Calculations with GFN1-xTB, performed in tblite 0.8.0, are used to determine the pressure at which AlP (wurtzite) attains a lattice parameter a of 3.80 Å, to within 0.01 Å. The set of settings at which calculations were possible is limited to 0, 2, 4 and 8 GPa.

The first calculation, at 0 GPa, gives 3.93 Å. The search has so far produced a value that is too high. As pressure usually shortens the lattice parameters, the next run is made at 4 GPa, which returns 3.86 Å. The last two results, joined by a straight line, indicate a setting of about 7.4 GPa. The next run uses the closest available value, 8 GPa, and gives 3.81 Å. The result is therefore within the tolerance, and the search concludes.